Target lattice parameter a for SiGe3 (R3m): search over share of Ge replaced by Sn

The share of Ge replaced by Sn is sought at which SiGe3 (R3m) has a lattice parameter a of 7.6666 Å, to within 0.0400 Å. The lattice parameter a is calculated with PBE using the unnamed plane-wave code. Calculations are available only at the following settings: 0, 33.3, 66.7, 83.3 and 100 %.

The first run, at 66.7 %, gives 7.5202 Å. Being too low, and with the direction not yet known from one run, the result calls for a second run at 100 %. This gives 7.7877 Å. A straight line through the last two runs reaches the target at about 85 %. The nearest available setting is 83.3 %, which gives 7.6631 Å. This lies within the tolerance of the target value, and the search ends here.